**Crystals of space group Pmma: locating a target density**

Which of 10 crystals of space group Pmma has a density of 5.473 g/cm³, within 0.400 g/cm³? Candidates are calculated one after another with PET-OMAD-S in UPET.

Known values of mean atomic mass for all candidates are listed below.

| candidate | mean atomic mass (u) |
|---|---|
| NbAg | 100.4 |
| PdIr3SiGe | 130.6 |
| ReWO6 | 58.3 |
| VPt | 123.0 |
| Nb3W | 115.6 |
| LiZnFe2As2 | 55.6 |
| HfSnS4 | 70.9 |
| HfTiW2O8 | 60.2 |
| ZrTiTa2W2 | 144.8 |
| HfTi2SiS8 | 46.6 |

Within crystals of space group Pmma, earlier results link a higher mean atomic mass to a higher density in most cases, which guides the choice of candidates. A first calculation, for HfTiW2O8, yields 8.836 g/cm³. Since the result exceeds the target, HfTi2SiS8 follows, its mean atomic mass being lower at 46.6 u. The result is 4.032 g/cm³. On a straight line through the previous two results, the target falls at a mean atomic mass of about 50.7 u. Next is LiZnFe2As2 (55.6 u), giving 6.691 g/cm³. After three runs, the search ends without a match. The guiding rule and the values obtained place the mean atomic mass of the wanted crystal between 46.6 u and 55.6 u, yet no candidate left untried has a value in this interval. Closest was LiZnFe2As2, with 6.691 g/cm³.